Searching sheets that contain tin for a target effective electron mass

The search is among 12 sheets that contain tin. The target is an effective electron mass of 8.31 mₑ, within 0.04 mₑ. Calculations are made singly, with r2SCAN+rVV10 in VASP.

The minimum direct gap of each candidate is known from earlier calculations. The values are listed below.

| candidate | form | minimum direct gap (eV) |
|---|---|---|
| SnPb3O4 | single layer | 2.857 |
| GeSnS3 | single layer | 2.228 |
| NbSn2BiO6 | single layer | 3.114 |
| SnBiSbTe4 | single layer | 0.893 |
| SnSb2Te4 | single layer | 0.786 |
| PtSn2Se3S3 | single layer | 1.527 |
| GeSnSb4Te8 | 2 layers | 0.549 |
| SnSe | 2 layers | 1.464 |
| SnSeS | single layer | 1.737 |
| Sn2SeS3 | single layer | 1.514 |
| SnPS3 | single layer | 2.187 |
| SnS2 | single layer | 2.214 |

The choice is guided by earlier results for sheets that contain tin. In these, a larger minimum direct gap mostly went with a larger effective electron mass.

First, Sn2SeS3 is calculated. The result is 0.35 mₑ.

The result is too low. A larger minimum direct gap is therefore sought. NbSn2BiO6 is chosen (3.114 eV), and it gives 8.33 mₑ.

This crystal is accordingly the one looked for, and no further crystals are examined.